## Picking a crystal with a given volume per atom from crystals that contain titanium

We are looking for a crystal among 11 crystals that contain titanium with a volume per atom of 10.7 Å³, give or take 0.2 Å³. Each candidate is calculated in turn with PBEsol in the unnamed plane-wave code.

For each candidate the mean atomic mass is already available:

| candidate | mean atomic mass (u) |
|---|---|
| ZrHf3Ti4Si8 (Pm) | 65 |
| TiO2 (fluorite) | 27 |
| Sr2TiMoO6 (Fm-3m) | 42 |
| ZrHfTi2N4 (Pmmm) | 53 |
| PbTiO3 (P4mm) | 61 |
| TiGe (NiAs type) | 60 |
| Ba2TiSnO6 (P4/mmm) | 54 |
| ZrTi2NbSi8 (Cm) | 42 |
| Ti12Zn2TlSn (P-6m2) | 64 |
| SrHfTi2O6 (Imm2) | 46 |
| Ti6C5 (C2/m) | 32 |

For crystals that contain titanium, earlier results suggest that the mean atomic mass and the volume per atom tend to rise together: a higher mean atomic mass mostly means a larger volume per atom. That guides which candidate to try. Our first calculation is for Sr2TiMoO6. The result is 12.1 Å³. The result is above the target, so we move to a lower mean atomic mass and try Ti6C5, at 32 u. It gives 10.8 Å³. This crystal meets the target of 10.7 Å³ within the tolerance, and the search ends.